Target density for Cu2PbO2 (C2/c): search over biaxial strain in the (010) plane

Task: find the biaxial strain in the (010) plane at which the density of Cu2PbO2 (C2/c) reaches 8.182 g/cm³, within 0.006 g/cm³. Each run calculates the density with r2SCAN in VASP 6.6.1. Each run must use one of the following settings: -2.25, -1.5, -0.75 and 0 %.

At -1.5 %, the first calculation gives 8.143 g/cm³. So far the value is too low. Given that stretching a crystal usually lowers its density, -2.25 % is run next and produces 8.184 g/cm³. With this result inside the tolerance, the search for 8.182 g/cm³ is complete.